Screening crystals of space group I-4m2 by Debye temperature

The task is to pick from 12 crystals of space group I-4m2 the one whose Debye temperature is 248.6 K, to within 6.0 K. Each candidate in turn is calculated with PET-OMat-S, using UPET. The volume per atom of every candidate is known from earlier calculations. The table lists them.

| candidate | volume per atom (Å³) |
|---|---|
| In2TlP3 | 27.13 |
| LiLaSb2O7 | 14.16 |
| HfNiRuSi2 | 14.51 |
| LaMnCrGe2 | 18.91 |
| Ge4Sn | 26.37 |
| CoNiCu2 | 11.28 |
| HfPdRuSi2 | 15.57 |
| Ga2InP3 | 22.64 |
| Al2GaAsN2 | 14.45 |
| Mg4CdSe3S2 | 25.89 |
| BaFeAgAs2 | 23.27 |
| HfPtRuSi2 | 15.65 |

For crystals of space group I-4m2, earlier results show that a larger volume per atom mostly goes with a lower Debye temperature. This guides the choice.

LaMnCrGe2 is tried first. Its Debye temperature is 342.2 K. The result exceeds the target, so a larger volume per atom is needed. Mg4CdSe3S2 has 25.89 Å³ and gives 256.4 K. With a straight line through the last two results, we expect the target near a volume per atom of 26.52 Å³. We take Ge4Sn (26.37 Å³) and get 282.7 K. The result for Ge4Sn went the wrong way. The volume per atom does not fully control the result. The search continues. We need to come down, so we choose In2TlP3, whose volume per atom is larger, at 27.13 Å³. This gives 250.5 K. That matches the target of 248.6 K. The search ends here.